We want to find the thickness of a film with (110) faces at which NiIr (P4/mmm) has a density of states near the Fermi level of 1.75 states/eV per atom, give or take 0.02 states/eV per atom. To do so, we run calculations with PBE in SIESTA 5.4.2. The calculations can only be carried out at a fixed set of settings, namely 3.8, 7.5, 11.3 and 15.1 Å.

We begin at 3.8 Å, which gives 1.81 states/eV per atom.

The first run already used a setting at one end of the available range, and its result came out too high. That leaves only settings on one side to try, so the next run uses 7.5 Å. It gives 1.75 states/eV per atom.

The value now falls within the accepted range around the target, so the search is complete after two runs.